# A search of crystals of three elements for a given refractive index at 589 nm with excitons

The refractive index at 589 nm with excitons is to be calculated with G0W0+BSE in VASP, one crystal at a time, until one of 12 crystals of three elements is found with a value of 2.17, within 0.03. The geometries come from a prior relaxation with HSE06, a method other than the one used for the properties. The table below summarises the energy of the first bright exciton for each candidate, taken from earlier calculations.

```
candidate	structure	first bright exciton (eV)
NbInO4	P2/c	4.84
SiC2N4	Pn-3m	5.20
LiNbO3	R3c	5.19
ScBN2	R3m	3.63
NbAlO4	C2/m	5.51
NaNbO3	cubic perovskite	3.72
SiPbO4	F-43m	3.59
SnSiO4	F-43m	5.96
PbTiO3	P4mm	4.67
Zr3TiO8	I-42m	4.96
SiGeO4	P222_1	6.37
Ti3SiO8	P3m1	5.50
```

The choice of candidates is guided by a trend seen in earlier results for crystals of three elements: where the energy of the first bright exciton is higher, the refractive index at 589 nm with excitons is mostly lower.

The first candidate is ScBN2, with a refractive index at 589 nm with excitons of 2.77. The value is too high. We move to a higher energy of the first bright exciton and take NbInO4 (4.84 eV), which gives 2.18. The result matches the target of 2.17 within the tolerance, and this crystal is the one sought. The search ends after two runs.